**A crystal with a chosen band gap among crystals that contain zinc**

One candidate at a time, PBE calculations in FLEUR give the band gap of 9 crystals that contain zinc, until one reaches 1.618 eV within 0.070 eV. Before these calculations, the crystal structures had been relaxed with r2SCAN.

The table below gives the known mean atomic mass of every candidate.

```
candidate	structure	mean atomic mass (u)
SrZn2Ge2	I4/mmm	73
MgZnO2	Pm	30
Ca2ZnP2	I4/mmm	41
Ca2ZnN2	I4/mmm	35
Zn2CdTe3	C222_1	104
Ca2ZnAs2	I4/mmm	59
MgZn2	cubic Laves	52
MgZn2O3	I4/mmm	34
ZnSiN2	R-3m	30
```

The choice of candidate follows a pattern seen earlier for crystals that contain zinc. Where the mean atomic mass is higher, the band gap is mostly smaller.

The first candidate is MgZnO2, with a band gap of 1.805 eV. The result is above the target. We turn to Ca2ZnN2, whose mean atomic mass is higher at 35 u, and obtain 0.757 eV. This is too low, so a crystal with a lower mean atomic mass is next: MgZn2O3, with 34 u. It gives 1.621 eV. The search stops here, since this crystal meets the requirement. It took three runs.